# Finding a target density of states near the Fermi level among crystals that contain mercury

The aim was to find, among 8 crystals that contain mercury, one whose density of states near the Fermi level is 0.427 states/eV per atom to within 0.010 states/eV per atom. I used PBEsol in VASP 6.6.1 and calculated one candidate at a time.

For each candidate, the mean nearest-neighbour distance is already known from earlier calculations. I collect these values in the following table.

| candidate | structure | mean nearest-neighbour distance (Å) |
|---|---|---|
| CdHgO2 | P4/mmm | 2.3860 |
| Hg2PbTeSe2 | Immm | 2.8427 |
| CdHg3TeS3 | Pmm2 | 2.7172 |
| Na2Li4HgPb | P4/mmm | 2.9787 |
| Sr2InCdHg4 | R-3m | 3.1815 |
| NaHg2 | cubic Laves | 3.1597 |
| Hg2Ge | antifluorite | 2.8506 |
| K2HgSnTe2S2 | Fmm2 | 2.6839 |

I relied on a trend seen in earlier results for crystals that contain mercury: where the mean nearest-neighbour distance is larger, the density of states near the Fermi level is mostly higher as well.

For the first candidate, CdHgO2, the density of states near the Fermi level is 0.171 states/eV per atom. Since the result is too low, the next candidate has a larger mean nearest-neighbour distance. I chose Na2Li4HgPb (2.9787 Å), which gives 0.423 states/eV per atom. I therefore take this crystal as the answer to the search, after two runs in total.